This example shows how to search for the biaxial strain in the (001) plane that brings the in-plane stress of Al4GaP5 (I-4m2) to -1.3 GPa, within 0.1 GPa. Each run is an AM05 calculation in SIESTA. We are limited to a fixed set of settings here, namely -1, -0.5, +0.5 and +1 %, so no other values can be chosen.

Our first calculation is at +0.5 %. The result is 0.6 GPa. With the value currently too high, we can use the fact that more stretching needs more tensile stress. This points us to -0.5 %, which gives -0.7 GPa. A straight line through the last two runs reaches the target at about -0.96 %. The nearest setting available is -1 %, which gives -1.3 GPa. That falls within the tolerance, and the search is complete.